### Locating the biaxial strain in the (001) plane that gives Na3ScF6 (P2_1/c) a chosen mean nearest-neighbour distance

Target: a mean nearest-neighbour distance of 2.099 Å for Na3ScF6 (P2_1/c), within 0.001 Å. The setting varied is biaxial strain in the (001) plane, and each run uses PBEsol in VASP 6.6.1. The available settings are limited to -2, -1, 0, +1 and +2 %.

The first run, at 0 %, gives 2.093 Å. Current value: too low. As stretching a crystal usually moves its atoms apart, the search turns to +1 %, which returns 2.100 Å. That meets the target of 2.099 Å within the tolerance, and the search stops after two runs.